### Finding the pressure that gives BP (zinc blende) the right heat capacity at 300 K

Calculations with PET-OMAD-S in UPET 0.3.1 are used to track down the pressure at which the heat capacity at 300 K of BP (zinc blende) comes to 14.7 J/(K·mol of atoms), allowing a margin of 0.1 J/(K·mol of atoms). Because runs can only be performed at 0, 5, 10 and 20 GPa, the question comes down to choosing among these settings.

The first run, at 0 GPa, gives 15.1 J/(K·mol of atoms).
The search began at the edge of the range, where the result turned out too high. That narrowed the options to settings on one side only, and the following run, with 5 GPa, gives 14.7 J/(K·mol of atoms).
This result is close enough to the target of 14.7 J/(K·mol of atoms), and the search stops.